The aim is to find, among 12 crystals of four elements, a crystal whose refractive index is 2.47 to within 0.04. Candidates are calculated one after another using PBEsol in VASP. For each candidate, the band gap has already been calculated. These values are as follows.

| candidate | band gap (eV) |
|---|---|
| Mg4GeSnO8 (P2/m) | 3.1 |
| LuScInN3 (Imm2) | 1.0 |
| KNaNb2O6 (R3m) | 2.2 |
| CsCSN (Pnma) | 4.2 |
| CaWPb2O6 (Fm-3m) | 2.3 |
| RbTiAgO3 (C2/c) | 1.8 |
| YAl2GaN4 (P3m1) | 1.9 |
| MgZn2CdS4 (Cm) | 1.9 |
| CsAg2PS4 (I-42m) | 1.1 |
| Na4WMoO8 (F-43m) | 4.5 |
| Y4TeSeO4 (Cmmm) | 1.6 |
| LaAl2BiO6 (R32) | 2.7 |

The selection is guided by a trend seen in earlier results for crystals of four elements: those with a larger band gap tend to have a lower refractive index. Calculation begins with Na4WMoO8, which gives 1.70. Being too low, the last result points to a smaller band gap. KNaNb2O6, with 2.2 eV, is calculated next and gives 2.34. A straight line through the last two results puts the target at a band gap of about 1.7 eV. Of the remaining candidates, Y4TeSeO4 comes closest (1.6 eV), and it gives 2.60. The last value being too high, YAl2GaN4 follows, with a larger band gap of 1.9 eV. It returns 2.47. Since the value is sufficiently close to the target of 2.47, this is the crystal that was being looked for. The search required four runs.